## Which of the crystals that contain magnesium reaches a given minimum direct gap

This section searches 10 crystals that contain magnesium for a minimum direct gap of 6.51 eV within 0.20 eV. Each candidate is calculated in turn with G0W0@PBE in VASP. For the structures, we rely on a prior relaxation with r2SCAN. We start from the known mean atomic mass of the candidates, listed below.

```json
[
  {"candidate": "MgF2 (rutile)", "mean atomic mass (u)": 20.8},
  {"candidate": "MgCN2 (R-3m)", "mean atomic mass (u)": 16.1},
  {"candidate": "MgZrO3 (P4mm)", "mean atomic mass (u)": 32.7},
  {"candidate": "MgZn3O4 (Amm2)", "mean atomic mass (u)": 35.6},
  {"candidate": "MgZn2O3 (I-4m2)", "mean atomic mass (u)": 33.8},
  {"candidate": "MgAlGaSe4 (I-4)", "mean atomic mass (u)": 62.4},
  {"candidate": "LaYMgO4 (I4mm)", "mean atomic mass (u)": 45.2},
  {"candidate": "Mg2SiGeO6 (Cm)", "mean atomic mass (u)": 24.5},
  {"candidate": "MgCdS2 (R-3m)", "mean atomic mass (u)": 50.2},
  {"candidate": "Mg2TeS (P4/mmm)", "mean atomic mass (u)": 52.1}
]
```

The choice follows a trend from earlier results for crystals that contain magnesium: where the mean atomic mass is higher, the minimum direct gap is mostly smaller.

Our first calculation, for Mg2TeS, gives a minimum direct gap of 2.25 eV. This is too low, so we turn to a crystal with a lower mean atomic mass: MgZrO3, with 32.7 u, which gives 3.96 eV. To bring the result up, we take a crystal with a lower mean atomic mass, namely MgF2 at 20.8 u. Its result is 11.50 eV. A linear estimate from the last two results places the target near a mean atomic mass of 28.7 u. The nearest remaining candidate is Mg2SiGeO6 (24.5 u), which yields 6.48 eV. The result matches the target within the tolerance, which identifies this crystal as the one sought.